Here 12 crystals that contain bromine are checked one at a time for an effective hole mass of 0.734 mₑ, to within 0.060 mₑ, using AM05 in SIESTA 5.4.2. Earlier calculations give the band gap for each candidate:

```
candidate	structure	band gap (eV)
Pb4IBr7	Cm	2.53
CuAg3Br4	P-43m	0.91
AgBr	rock salt	0.88
Cs3TlPb4Br12	Pm	2.78
Cs4IBr3	Im-3m	4.25
K2BrCl	R-3m	4.65
CsGeBr3	cubic perovskite	0.50
Cu3AgBr4	P-43m	0.84
CsSnBr2Cl	Pmmm	1.86
CsCu2Br3	Cmcm	1.83
Cs4I3Br	Im-3m	3.97
NaCaLaBr6	P312	3.70
```

In earlier results for crystals that contain bromine, the effective hole mass was mostly larger where the band gap was larger. This helps decide which candidate to try.

The first candidate is CsGeBr3. Its effective hole mass comes out at 0.048 mₑ.

The value falls short, so we pick CsCu2Br3, with a larger band gap of 1.83 eV. Its result is 1.832 mₑ.

The linear estimate is a band gap of about 1.01 eV. CuAg3Br4, whose band gap is 0.91 eV, comes nearest and gives 0.717 mₑ.

That matches 0.734 mₑ within the tolerance, so this is our crystal.